The Debye temperature of 13 crystals of space group Pmm2 is computed candidate by candidate at the PBEsol level in VASP until a value of 740.4 K within 20.0 K is obtained. The volume per atom of each candidate, as known from earlier calculations, is listed in the following table.

| candidate | volume per atom (Å³) |
|---|---|
| YZrHf2 | 23.522 |
| Al4As3N | 18.968 |
| PtRhMo2 | 14.635 |
| AlIn3N4 | 14.076 |
| InBAsP | 18.629 |
| Hg4Te3S | 32.131 |
| Ga5InP6 | 20.904 |
| TiWN2 | 9.703 |
| Al4BiSb3 | 29.963 |
| Al4SbAsP2 | 23.045 |
| TaNb2VN4 | 10.130 |
| AlIn5As6 | 27.290 |
| ZnHgTeSe | 28.288 |

Among crystals of space group Pmm2, a lower Debye temperature has mostly been found together with a larger volume per atom in earlier work. The selection is guided accordingly. Al4BiSb3 is calculated first and gives 256.9 K. As the result is too low, TaNb2VN4 is calculated next, its volume per atom of 10.130 Å³ being smaller. It yields 752.9 K. The target of 740.4 K is thus met by this crystal, and no further candidates were examined.